Among 12 crystals that contain nickel, a crystal with a maximum zone-centre phonon frequency without LO shift of 522.8 cm⁻¹ is sought, within a tolerance of 10.0 cm⁻¹. Each candidate is calculated in turn, with MACE-MPA-0 in MACE.

The candidates and their known values of the mean atomic mass are listed below.

```
candidate	structure	mean atomic mass (u)
Mn3Ni3Sn2	Pm	72.29
Ni7PtSi8	Cm	51.91
FeNiSi2	Pmn2_1	42.68
InFeNiO4	R3m	41.91
NiAuPd2Ge2	P-6m2	102.29
Co3NiRu3	R3m	76.96
Ti4CoNi3Si4	Pm	44.90
Hf2Ni	antifluorite	138.56
Co2Ni2SiGe3	Pm	60.15
NiPt3Si4	I4mm	94.53
NiMo3	Pm-3n	86.64
Fe3NiB4	Cm	33.68
```

Among crystals that contain nickel, a higher mean atomic mass has in earlier results mostly gone with a lower maximum zone-centre phonon frequency without LO shift, and the selection is made accordingly.

1. Starting with Hf2Ni, the result was 106.6 cm⁻¹.
2. As the value is too low, the search moved to a lower mean atomic mass, choosing Ni7PtSi8 (51.91 u). The calculation gave 383.2 cm⁻¹.
3. The result falls short of the target. The next candidate is therefore Fe3NiB4, whose mean atomic mass is lower at 33.68 u. Its result was 684.9 cm⁻¹.
4. A linear estimate from the last two results placed the target at a mean atomic mass of about 43.47 u. The nearest candidate left was FeNiSi2 (42.68 u), which gave 356.9 cm⁻¹.
5. The straight line through the two latest results met the target at a mean atomic mass of about 38.13 u, and InFeNiO4, at 41.91 u, was the nearest candidate left. It gave 524.4 cm⁻¹.

This identifies the crystal in question, and no further candidates were examined.